## Identification of a crystal with a specified elastic constant C33 among crystals of four elements

For 12 crystals of four elements, the task is to find one whose elastic constant C33 equals 226.54 GPa within 20.00 GPa, by calculating the elastic constant C33 of single candidates in UPET with PET-OMat-S. Values of volume per atom from earlier calculations are given for all candidates in the following table.

| candidate | structure | volume per atom (Å³) |
|---|---|---|
| Ta2Nb2WSi5 | R-3m | 16.93 |
| Co3MoSi3Ge | R3 | 12.47 |
| AlGa2PN2 | I-4m2 | 13.93 |
| MgHg3Te2Se2 | P3m1 | 33.08 |
| V8Al2C3N3 | P3m1 | 10.42 |
| HfNbWC3 | P3m1 | 11.43 |
| Ta2Nb2CN3 | P4/mmm | 11.02 |
| Co2NiPtAs2 | P-62m | 13.34 |
| MgZnCd2Se4 | I-4 | 27.45 |
| LuFe2B2C | I4/mmm | 10.76 |
| Ti2Mo2CN3 | P3m1 | 10.05 |
| Al3NiRhIr | P4mm | 13.11 |

The choice of candidates is guided by earlier results for crystals of four elements, in which a larger volume per atom mostly goes with a lower elastic constant C33.

A first calculation for MgZnCd2Se4 gave an elastic constant C33 of 61.90 GPa. To bring the value up, the next pick had a smaller volume per atom. It was Ta2Nb2WSi5, whose volume per atom was 16.93 Å³, and the result was 179.35 GPa. Joining the last two results by a straight line, the target corresponds to a volume per atom of approximately 12.70 Å³. The calculation for Co3MoSi3Ge, the nearest remaining candidate at 12.47 Å³, gave 275.69 GPa. A linear estimate from the last two points places the target near a volume per atom of 14.75 Å³. The closest remaining candidate is AlGa2PN2, at 13.93 Å³, which yielded 169.47 GPa. A straight line through the last two results put the target at a volume per atom of about 13.15 Å³. Of the remaining candidates, Al3NiRhIr came nearest (13.11 Å³) and gave 237.46 GPa. The result lies within the tolerance, and the crystal is taken as the one that was looked for.